The aim is to find the strain along [010] under uniaxial stress at which the band gap of GeSn3O8 (Cmmm) reaches 0.787 eV, to within 0.009 eV. Calculations with PBEsol in VASP are used for this. The available settings are limited to -1, 0, +1 and +2 %.

First run: 0.761 eV at +2 %.

The search began at one end of the range, where the value came out too low. Moving to the only side left, +1 % gives 0.804 eV. Between +1 % and +2 % the result crosses 0.787 eV, but no available setting gets close enough. The nearer of the two is +1 % (0.804 eV). A straight-line estimate places the target at about +1.4 %.